A target mean nearest-neighbour distance among crystals that contain germanium

Which of 14 crystals that contain germanium reaches a mean nearest-neighbour distance of 2.138 Å, within 0.030 Å? We answer by computing candidates in turn with r2SCAN in GPAW. The table below lists the known mean atomic mass of each candidate.

<table>
<tr><th>candidate</th><th>structure</th><th>mean atomic mass (u)</th></tr>
<tr><td>Cu2Ge</td><td>P-62m</td><td>67</td></tr>
<tr><td>Si2GeO6</td><td>C2</td><td>25</td></tr>
<tr><td>LaRhGe3</td><td>I4mm</td><td>92</td></tr>
<tr><td>TiRuGe</td><td>P-62m</td><td>74</td></tr>
<tr><td>Pt2SiGe</td><td>Pmn2_1</td><td>123</td></tr>
<tr><td>Si2GeSnC2</td><td>Imm2</td><td>45</td></tr>
<tr><td>WGe2</td><td>I4/mmm</td><td>110</td></tr>
<tr><td>Si2Ge2SnC</td><td>Imm2</td><td>55</td></tr>
<tr><td>Y2SiGeO7</td><td>Cm</td><td>36</td></tr>
<tr><td>NiPdGe4</td><td>R-3m</td><td>76</td></tr>
<tr><td>Ge11Sn5</td><td>Pm</td><td>87</td></tr>
<tr><td>ZrTa3Si3Ge</td><td>Pm</td><td>99</td></tr>
<tr><td>Ge2PbC3</td><td>P3m1</td><td>65</td></tr>
<tr><td>Ge3C</td><td>P2_1/m</td><td>57</td></tr>
</table>

In earlier results for crystals that contain germanium, a higher mean atomic mass usually accompanies a larger mean nearest-neighbour distance. Candidates are chosen with this in mind.

Cu2Ge is calculated first. The result is 2.452 Å. Since the value is above the target, we try Y2SiGeO7, with a lower mean atomic mass of 36 u. This gives 1.785 Å. A linear estimate from the last two results suggests a mean atomic mass near 52 u. The closest remaining candidate is Si2Ge2SnC, with 55 u. Its result is 2.121 Å. The target, 2.138 Å, is thus met by this crystal. In total the search took three runs.